The formation energy of crystals that contain barium: a screening

Which of 11 crystals that contain barium has a formation energy of −0.8029 eV/atom, within 0.1000 eV/atom? We calculate the formation energy with PBEsol in VASP, one candidate at a time.

Earlier calculations provide the following values of the volume per atom for the candidates.

| candidate | structure | volume per atom (Å³) |
|---|---|---|
| BaLuIO2 | Cmcm | 24.1 |
| Ba2LaTlCu2O7 | Pmm2 | 14.6 |
| BaSr2Ti3O9 | P4/mmm | 12.1 |
| BaHfCoO4 | I4mm | 12.9 |
| BaWO4 | I4_1/a | 16.4 |
| BaCd3O4 | Pm-3m | 15.1 |
| BaSr2Zr3O9 | P-3m1 | 14.3 |
| Ba2LuAg3O6 | P4/mmm | 16.5 |
| BaMgIrO4 | I4mm | 13.1 |
| Ba2LaAu3O6 | P4/mmm | 17.6 |
| BaGeCO | R3m | 19.6 |

The choice follows a trend from earlier results for crystals that contain barium: those with a larger volume per atom mostly have a higher formation energy.

1. The first candidate, BaHfCoO4, gives −2.4289 eV/atom.
2. A larger volume per atom should raise the value, so we try BaGeCO (19.6 Å³) and find 0.2999 eV/atom.
3. Joining the last two results by a straight line, we expect the target at a volume per atom of about 16.9 Å³. Ba2LuAg3O6, at 16.5 Å³, lies nearest and gives −1.6654 eV/atom.
4. From a straight line through the last two results, the target corresponds to a volume per atom of about 17.9 Å³. Of the crystals left, Ba2LaAu3O6 (17.6 Å³) fits best and returns −1.6154 eV/atom.

The results collected so far and the rule behind the search point to a volume per atom between 17.6 Å³ and 19.6 Å³. The untried candidates do not reach into this window, so the search closes without a find. Of the crystals computed, Ba2LaAu3O6 comes closest, with −1.6154 eV/atom.